Using the biaxial strain in the (100) plane to bring the band gap of ScTaO4 (P2_1) to a wanted value

Problem: at which biaxial strain in the (100) plane does the band gap of ScTaO4 (P2_1) reach 2.98 eV, within 0.01 eV? We answer this with PBEsol calculations in VASP 6.6.1. Calculations are available only at the following settings: 0, +1.5, +3 and +4.5 %.

Starting at 0 %, the calculation yields 3.12 eV. Our first choice was an extreme setting, and it produced a value that is too high. Only one side of the range is left to search. Running +3 % gives 2.98 eV. We have reached the target of 2.98 eV within the tolerance, so we stop.